Target: an ionisation energy of 5.08 eV, within 0.07 eV, among 12 films with (110) faces. Method: PBEsol in VASP, one candidate per run. For each candidate, the table lists the mean nearest-neighbour distance obtained in earlier calculations.

| candidate | crystal structure | film | mean nearest-neighbour distance (Å) |
|---|---|---|---|
| MgCdSe2(110) | I-42d | 17.0 Å | 2.563 |
| BaTe(110) | rock salt | 14.7 Å | 3.399 |
| GaN(110) | zinc blende | 9.5 Å | 1.903 |
| NaCl(110) | rock salt | 15.8 Å | 2.753 |
| CsRb2I3(110) | – | 10 Å, Rb at the surface | 3.782 |
| ZnO(110) | zinc blende | 4.8 Å | 1.890 |
| Cd2As2O7(110) | C2/m | 16.4 Å | 1.802 |
| Pb3TeSe2(110) | P2/m | 11.4 Å | 2.918 |
| Zr3W2O10(110) | – | 7 Å, W at the surface | 1.943 |
| In5Sb3As2(110) | – | 12 Å, As at the surface | 2.730 |
| SiO2(110) | C222_1 | 13.0 Å | 1.590 |
| CsCl(110) | rock salt | 9.8 Å | 3.328 |

The choice of candidates is guided by a trend seen in earlier results for films with (110) faces: where the mean nearest-neighbour distance is larger, the ionisation energy is mostly lower.

Candidate 1 is MgCdSe2(110), giving 6.03 eV. Because the last result exceeds the target, CsCl(110) is taken next for its larger mean nearest-neighbour distance of 3.328 Å. Its result is 5.54 eV. Since the value is too high, the next crystal should have a larger mean nearest-neighbour distance. The choice is CsRb2I3(110), at 3.782 Å, and it yields 5.10 eV. This crystal is the one that was looked for, so the search ends here.